We have 8 films with (0001) faces that contain tin, and we want the one whose surface energy comes to 0.52 J/m², give or take 0.05 J/m². Each candidate gets its own PBEsol calculation in VASP.

Each candidate's mean nearest-neighbour distance is already known from earlier calculations, and the table collects them:

| candidate | crystal structure | film | mean nearest-neighbour distance (Å) |
|---|---|---|---|
| SnO2(0001) | P3_221 | 6.3 Å | 1.98 |
| Ag3Sn(0001) | P6_3/mmc | 4.7 Å | 2.92 |
| Fe3Sn(0001) | P6_3/mmc | 6.4 Å | 2.48 |
| Ni3Sn(0001) | P6_3/mmc | 6.3 Å | 2.53 |
| Mn3Sn(0001) | P6_3/mmc | 6.4 Å | 2.53 |
| Mg3Sn(0001) | P6_3/mmc | 10.3 Å | 3.09 |
| RbSn3(0001) | P6_3/mmc | 5.4 Å | 3.24 |
| BaSn3(0001) | P6_3/mmc | 10.8 Å | 3.14 |

Earlier results give a useful rule for films with (0001) faces that contain tin: where the mean nearest-neighbour distance is larger, the surface energy is mostly lower. We let this guide the choice.

Starting with Ag3Sn(0001), the surface energy is 0.79 J/m². The result exceeds the target. The next choice, Mg3Sn(0001), has a larger mean nearest-neighbour distance of 3.09 Å and gives 0.54 J/m². That settles it: this is the crystal we were looking for, found after two runs.